## Finding a crystal among crystals that contain calcium that has the wanted effective electron mass

Which of these 12 crystals that contain calcium has an effective electron mass of 0.638 mₑ, within 0.050 mₑ? The effective electron mass is calculated with PBEsol in Quantum ESPRESSO, one candidate at a time.

The minimum direct gap of every candidate is already known from earlier calculations:

| candidate | minimum direct gap (eV) |
|---|---|
| CaCo2S4 (spinel) | 0.9 |
| CaClF (P4/nmm) | 5.5 |
| Ca2LaNbO6 (Pmm2) | 2.6 |
| CaSc2ZrO6 (P2_1/c) | 3.3 |
| Ca2PbO4 (I4/mmm) | 1.9 |
| CaHfMoO6 (P312) | 2.9 |
| Ca2Ga2HgO6 (R-3m) | 0.6 |
| NaCaBr3 (cubic perovskite) | 3.4 |
| CaCdAsI (Pmm2) | 1.4 |
| Ca2TiPbO6 (Fm-3m) | 2.3 |
| CaCdF4 (C2/m) | 4.4 |
| CaMg2Sb2 (P-3m1) | 1.4 |

For crystals that contain calcium, earlier results point to a rule: a larger minimum direct gap usually means a larger effective electron mass. That guides the choice of candidates.

1. A first calculation for CaSc2ZrO6 gives an effective electron mass of 1.401 mₑ.
2. Since that is too high, we pick CaCo2S4, whose minimum direct gap is smaller at 0.9 eV. Its result is 0.582 mₑ.
3. Too low. We move to a larger minimum direct gap and try CaCdAsI (1.4 eV), which gives 0.212 mₑ.
4. Against the rule of thumb, CaCdAsI moved the result away from the target. The minimum direct gap clearly isn't the whole story, so the search goes on. Since that is too low, we pick Ca2LaNbO6, whose minimum direct gap is larger at 2.6 eV. Its result is 0.630 mₑ.

This is the crystal the search was after, found after four runs.